### Finding the share of Al replaced by Ga that gives AlAs (zinc blende) a desired density

At which share of Al replaced by Ga does the density of AlAs (zinc blende) come to 4.815 g/cm³, within 0.080 g/cm³? We settle this by calculations with PBEsol in SIESTA 5.4.2. Calculations are available only at the following settings: 0, 25, 50, 75 and 100 %.

Starting at 25 %, the result is 4.031 g/cm³.

Since the result is too low and one point says nothing about the trend, we add a run at 0 %. It gives 3.647 g/cm³.

Following a straight line through the previous two results leads to about 76 %, so the next run is at 75 %. It gives 4.802 g/cm³.

With that, the target is met within the tolerance, and the search ends.